The aim was a volume per atom of 24.95 Å³ for TlBiS2 (R-3m), with a tolerance of 0.10 Å³, reached by varying the pressure. All runs were done in UPET 0.3.1 at the PET-OMAD-S level. Runs were available for 0, 2, 4 and 6 GPa, and only for these.

The first run, at 0 GPa, gave 26.05 Å³.

It is known that pressure lowers the volume per atom. With the value too high, 2 GPa was chosen next and gave 24.97 Å³.

The search ended here, since the result was within the tolerance.